**Dependence of the minimum direct gap of ZnGa4CdO8 (F-43m) on the pressure**

At what pressure does the minimum direct gap of ZnGa4CdO8 (F-43m) come to 2.247 eV, within 0.030 eV? To find out, calculations were run with PBEsol+D3 in PySCF 2.15.1. The crystal structures were relaxed beforehand with a different method, PBEsol. Calculations are available only at the settings 0, 5, 10 and 20 GPa.

The search begins at 20 GPa, where the result is 2.479 eV. First run: extreme setting, value too high. Only the settings on one side remain, so 5 GPa comes next. Result: 2.096 eV. From the last two runs, a linear estimate puts the target at roughly 10.9 GPa. At 10 GPa, the nearest setting available, the result is 2.234 eV. The result falls within the tolerance, which ends the search after three runs.

All of the runs described so far are collected in the following table in the order in which they were made.

```
pressure (GPa)  minimum direct gap (eV)
20                                2.479
5                                 2.096
10                                2.234
```